In this exercise we ask at which strain along [100] under uniaxial stress the density of TiWO4 (Cmmm) reaches 7.636 g/cm³, within 0.008 g/cm³. We answer it with LDA calculations in SIESTA 5.4.2. The available settings are limited to 0, +1.2, +2.4 and +3.6 %.

Our first try is at 0 %, and it comes out at 7.804 g/cm³. The value so far is too high. Since stretching a crystal usually lowers its density, the next setting should be +1.2 %. It gives 7.749 g/cm³.

A linear estimate from the last two runs puts the target at roughly +3.7 %. The nearest setting we can use is +3.6 %, which gives 7.639 g/cm³. We are within the tolerance now, and the search stops.